**Finding the strain along [001] under uniaxial stress at which CrO3 (Ama2) reaches a target uniaxial stress**

The task is to tune the strain along [001] under uniaxial stress for CrO3 (Ama2) until its uniaxial stress is 0.25 GPa, give or take 0.03 GPa. Each run is a PBE+D3(BJ) calculation in GPAW. The available settings are -1.5, -0.75, +0.75 and +1.5 %. No other values can be run.

The search begins at −1.5 %, where the value is −0.32 GPa. The value so far is too low. Since more stretching needs more tensile stress, the next setting is −0.75 %. It gives −0.16 GPa. Draw a straight line through the last two points. It hits the target near +1.17 %. The next run is at +1.5 % and gives 0.24 GPa. The result lies within the tolerance, so the search is over.